We search 10 crystals that contain tellurium for a crystal with a Young's modulus of 79 GPa, accepting deviations up to 1 GPa. Each candidate is calculated separately with WC in SIESTA 5.4.2. Values of the volume per atom from earlier calculations are available for all candidates and are listed below.

| candidate | volume per atom (Å³) |
|---|---|
| GeTe (NiAs type) | 27.139 |
| In2HgTe4 (I-42m) | 34.410 |
| ZnTe (zinc blende) | 28.799 |
| PtTeS (F-43m) | 24.576 |
| Ga3CuP2Te2 (P-4m2) | 23.838 |
| SrTe2 (I4/mcm) | 33.764 |
| Na2YTe2F (Cmmm) | 27.913 |
| GaInAg2Te4 (I-4) | 32.137 |
| AlGaAg2Te4 (I-4) | 30.130 |
| Pb4TeSe3 (Cmmm) | 30.248 |

The choice of candidate follows a trend seen in earlier results for crystals that contain tellurium: where the volume per atom is larger, the Young's modulus is mostly lower.

1. For ZnTe, with which the search opens, the result is 60 GPa.
2. This is too low, so the next candidate should have a smaller volume per atom. We choose PtTeS, whose volume per atom is 24.576 Å³, and obtain 56 GPa.
3. The result for PtTeS moved away from the target, contrary to the rule of thumb, so the volume per atom is evidently not the only factor. The search continues nonetheless. Because the last result is too low, we move to Ga3CuP2Te2, whose volume per atom of 23.838 Å³ is smaller. The calculation yields 80 GPa.

The calculation for Ga3CuP2Te2 gives 80 GPa, which is within the tolerance, so the search is complete after three runs.